## Determination of the biaxial strain in the (0001) plane required for a given minimum direct gap of GeBi3SbTe7 (P3m1)

We determine the biaxial strain in the (0001) plane for which the minimum direct gap of GeBi3SbTe7 (P3m1) comes to 0.254 eV, within 0.010 eV, by a sequence of calculations with rev-vdW-DF2 in Quantum ESPRESSO. At settings other than -3, -1.5, 0, +1.5 and +3 %, no runs could be done.

A first run is made at +3 %. It gives 0.195 eV.

Since the search began at an end of the range and the result there is too low, only one side of the range is left to examine. The calculation at 0 % gives 0.321 eV.

A straight line through the last two runs reaches the target at about +1.6 %. The nearest available setting is +1.5 %, which gives 0.250 eV.

This result is close enough to the target of 0.254 eV, so the search stops here, after three runs in total.